### Selecting a crystal by density among crystals of two elements

We seek, among 17 crystals of two elements, one whose density is 8.814 g/cm³ within 0.300 g/cm³, calculating the density of one candidate at a time with PET-OMAD-S in UPET.

The mean atomic mass of each candidate is already known:

```
candidate     structure  mean atomic mass (u)
Ga13Ge2            R-3m                    70
SiGe3             P-3m1                    61
WSe2           P4_2/mnm                   114
Si5Ge7               P3                    54
ZnTe             P6_222                    96
MoS3               Imma                    48
Ag9Pd5             P3m1                   107
SiGe3              C2/m                    61
Ag3Bi             P-6m2                   133
Ni2Cu3             C2/m                    62
CdS                 R3m                    72
Ge3C             Pmn2_1                    57
Ag2O       antifluorite                    77
Cu3Se2          P-42_1m                    70
TiSb          rock salt                    85
LaAg          CsCl type                   123
Al2Ni             P-3m1                    38
```

Trend for crystals of two elements from earlier results: higher mean atomic mass, mostly higher density. The candidates are chosen accordingly.

First, Ga13Ge2. Result: 4.994 g/cm³. Since the last result is too low, the next candidate has a higher mean atomic mass: WSe2, at 114 u, giving 9.011 g/cm³. This crystal is the one sought, and the search ends.